Target: a density of 12.353 g/cm³ for W3Mo5N8 (P-3m1), within 0.020 g/cm³. Calculations with PBEsol in Quantum ESPRESSO search over pressure. Runs can be made at 0, 3, 6 and 12 GPa and at no other settings.

Starting at 0 GPa gives 12.014 g/cm³.

The value so far is too low. Since pressure raises the density, the next run uses 6 GPa, which gives 12.194 g/cm³.

A linear estimate from the last two runs puts the target near 11.3 GPa. The closest setting, 12 GPa, yields 12.366 g/cm³.

That is close enough to 12.353 g/cm³, within tolerance, so no further run is made.